### Finding the pressure that gives Zr3GaMo3Sn (R3) a wanted density of states near the Fermi level

Question: at what pressure is the density of states near the Fermi level of Zr3GaMo3Sn (R3) equal to 1.077 states/eV per atom, within 0.004 states/eV per atom? Method: RPBE calculations with VASP 6.6.1. The structures themselves were relaxed with PBEsol, not with the method used for the values. Only the settings 0, 3, 6, 9 and 12 GPa are available for runs.

The search begins at 3 GPa, which gives 1.095 states/eV per atom. The result lies above the target. A second run at 6 GPa shows which way to go: it gives 1.075 states/eV per atom. This is within the tolerance, so the search stops here.